Task: find which of 8 crystals that contain phosphorus has an entropy at 298 K of 28.24 J/(K·mol of atoms), within 0.60 J/(K·mol of atoms). The entropy at 298 K is calculated for one candidate at a time with PET-OMAD-S in UPET. From earlier calculations, the candidates have the following values of mean nearest-neighbour distance:

| candidate | structure | mean nearest-neighbour distance (Å) |
|---|---|---|
| Al2GaP3 | I-4m2 | 2.363 |
| Y4Sb3P | Pm-3m | 3.000 |
| B4SbP3 | P-43m | 2.014 |
| GaAlP2 | P-4m2 | 2.361 |
| LaP | rock salt | 2.997 |
| YRu2P2 | I4/mmm | 2.477 |
| NaZnP | P4/nmm | 2.640 |
| In4Sb3P | P-43m | 2.677 |

Among crystals that contain phosphorus, earlier results show that a larger mean nearest-neighbour distance mostly goes with a higher entropy at 298 K. This guides the choice of candidates.

Starting with LaP, the result is 37.94 J/(K·mol of atoms). To lower the result, NaZnP is tried, with a smaller mean nearest-neighbour distance of 2.640 Å. It gives 32.42 J/(K·mol of atoms). From a straight line through the last two runs, the target lies near a mean nearest-neighbour distance of 2.370 Å. Al2GaP3 (2.363 Å) is nearest among the rest and gives 23.42 J/(K·mol of atoms). Linear estimate: mean nearest-neighbour distance of about 2.511 Å. Nearest remaining candidate: YRu2P2 (2.477 Å), giving 26.56 J/(K·mol of atoms). After four runs, the search stops with no crystal found. The results and the guiding rule place the required mean nearest-neighbour distance between 2.477 Å and 2.640 Å. None of the remaining candidates lies there, and the nearest value obtained is 26.56 J/(K·mol of atoms), for YRu2P2.